We set out to find which of 10 crystals that contain thallium has a band gap of 2.4 eV, within 0.1 eV, calculating the band gap with PBEsol in the unnamed plane-wave code for one candidate at a time. Below, each candidate appears with its mean atomic mass, which was available from the outset.

```
candidate   structure  mean atomic mass (u)
TlBiS2         P4/mmm                119.37
TlO3I             R3m                 75.86
ScTlO2           R-3m                 70.33
Na2GaTlF6       Fm-3m                 43.41
Tl2HgSiSe4      I-42m                119.16
Tl5Te3         I4/mcm                175.59
TlCl        rock salt                119.91
Tl3AsS4          Pnma                102.04
Tl4HgI6        P4/mnc                161.77
TlBiSe2          R-3m                142.83
```

Among crystals that contain thallium, a higher mean atomic mass has generally gone together with a smaller band gap in earlier results, so the search was steered accordingly.

Our starting point was Tl5Te3, for which the calculation gave 0.0 eV. Since the value lay below the target, the next candidate was TlO3I, which has a lower mean atomic mass of 75.86 u, and its calculation returned 2.3 eV. This is the crystal that was sought, so the search ended here after two runs.